## Tuning the mean nearest-neighbour distance of Si (diamond) by shear strain between [110] and [001]

Target: a mean nearest-neighbour distance of 2.327 Å within 0.001 Å for Si (diamond). Variable: shear strain between [110] and [001]. Calculations: TM, VASP. The admissible settings are 0, +1.8, +3.6 and +5.4 %, and no others.

Starting at +5.4 %: 2.319 Å.

Since the first run already sat at an end of the range and came out too low, every remaining candidate lies on one side of it. Next: +1.8 %. Result: 2.335 Å.

The linear estimate is about +3.6 %, and the nearest setting available is +3.6 %. It gives 2.327 Å.

The result lies within the tolerance around the target 2.327 Å. The search stops after three runs.